## Targeting a prescribed mean nearest-neighbour distance of Fe6CuSn4 (R-3m) via the pressure

We determine the pressure at which the mean nearest-neighbour distance of Fe6CuSn4 (R-3m) reaches 2.47 Å within 0.01 Å, using PBEsol calculations in VASP. Calculations are available only at the following settings: 0, 5, 10 and 20 GPa.

An initial run at 20 GPa gives 2.44 Å. It is known that pressure usually brings the atoms closer together. As the value so far is too low, the search moves to 5 GPa, which gives 2.49 Å.

From a straight line through the last two runs, the target lies at about 11.0 GPa. The run at 10 GPa, the closest available setting, gives 2.47 Å. This lies within the tolerance, and the search ends.

The table below lists every run in the sequence in which it was carried out.

```
pressure (GPa)  mean nearest-neighbour distance (Å)
20                                             2.44
5                                              2.49
10                                             2.47
```